Here we look for a pressure that brings the entropy at 298 K of TiAl3 (I4/mmm) to 21.0 J/(K·mol of atoms). The tolerance is 0.1 J/(K·mol of atoms). The runs use PBEsol in VASP. Only a fixed set of settings can be run: 0, 1.5, 3 and 6 GPa.

First run: at 0 GPa, we get 22.4 J/(K·mol of atoms). The first run sat at one end of the settings, and the value was too high. There is nowhere to go but the other way. So the next run uses 1.5 GPa, which gives 21.9 J/(K·mol of atoms). A straight line through the last two points meets the target at roughly 4.2 GPa. So we try 3 GPa next. The result is 21.5 J/(K·mol of atoms). A straight line through the last two runs reaches the target at about 4.9 GPa. The nearest available setting is 6 GPa. It gives 20.8 J/(K·mol of atoms). The target of 21.0 J/(K·mol of atoms) is bracketed by 3 GPa and 6 GPa, which are neighbouring settings. Both results still fall outside the tolerance. We report 6 GPa as the closest, with 20.8 J/(K·mol of atoms). If we draw a straight line between the two results, the target sits at about 5.1 GPa.